Finding the pressure that gives ZrNbV2Si4 (Pmm2) the lattice parameter b we want

At which pressure does ZrNbV2Si4 (Pmm2) reach a lattice parameter b of 7.1851 Å, within 0.0100 Å? I worked this out with r2SCAN calculations in GPAW 26.7.0. Runs are possible at 0, 4, 8 and 12 GPa and at no setting in between.

The run at 0 GPa came first, with 7.2077 Å.

With the current value too high, and given that pressure usually shortens the lattice parameters, the sensible next step was 4 GPa. It produced 7.1481 Å.

Neither of the adjacent settings 0 GPa and 4 GPa gets within the tolerance, although 7.1851 Å lies between what they give. The best of them is 0 GPa, with 7.2077 Å. By linear interpolation the target would be reached at about 1.5 GPa, which is not one of the available settings.